## Worked problem: a target ionisation energy among sheets that contain magnesium

From 10 sheets that contain magnesium, find one with an ionisation energy of 5.2 eV, to within 0.1 eV. Candidates are calculated singly with PBEsol in Quantum ESPRESSO 7.5. From earlier calculations, the candidates have the band gaps shown in the table.

```
candidate  band gap (eV)
CaMg2I6              3.6
MgB2H8               5.3
CaMg2Br6             4.6
CaMg2Cl6             5.5
MgO                  3.0
Y2MgH8               2.7
MgBi2Se4             0.9
MgI2                 3.6
CaMgCl4              5.5
MgNiBr3Cl            0.8
```

Earlier results for sheets that contain magnesium show that those with a larger band gap mostly have a higher ionisation energy. This guides the choice of the next candidate.

1. The first candidate is CaMg2Cl6, with an ionisation energy of 8.2 eV.
2. The result lies above the target, so MgBi2Se4, whose band gap is smaller at 0.9 eV, is tried. It gives 5.2 eV.

Match found. The search is complete after two runs.